Search among crystals of three elements by minimum direct gap

Using VASP and r2SCAN, the minimum direct gap of 11 crystals of three elements is calculated one candidate at a time until a value of 0.6 eV within 0.1 eV is found. Structural relaxation had been carried out separately, with PBE+D3(BJ), prior to these calculations. Values of mean atomic mass, already known, are tabulated for the candidates below.

```
candidate  structure  mean atomic mass (u)
MoAsF            R3m                    63
Sb4Te3S3          Cm                    97
WMoO4             Cm                    57
AlB5N6         P-62m                    14
MoSeS         P6_3mc                    69
Ga4Se3S          R3m                    68
ScB5N6         P-62m                    15
GePbP2          P3m1                    85
WTeS          P6_3mc                   114
MoSeS           Imm2                    69
Al3Ga5Se8       P3m1                    66
```

A trend is known from earlier results for crystals of three elements: a higher mean atomic mass mostly goes with a smaller minimum direct gap. It is applied here to guide the choice.

A value of 1.5 eV is calculated for the first candidate, MoSeS (Imm2).

With the result too high, Sb4Te3S3 is calculated next, as its mean atomic mass of 97 u is higher. The value obtained is 0.4 eV.

A linear estimate from the last two results places the target at a mean atomic mass near 92 u. The closest remaining candidate is GePbP2, at 85 u, which yields 0.6 eV.

The crystal sought is thereby found, and no further candidates are examined.